To determine the strain along [1-100] under uniaxial stress that gives MgZn4Se2S3 (R3m) a volume per atom of 22.324 Å³ (within 0.020 Å³), I performed calculations with PBE in VASP. The available data are limited to the settings -1.2, 0, +1.2 and +2.4 %.

The first run, at 0 %, gives 22.111 Å³.
The search has so far produced a value that is too low. As stretching a crystal usually gives it more volume, the setting to try next is +2.4 %. Its result is 22.332 Å³.
That is close enough to 22.324 Å³, and the search is complete.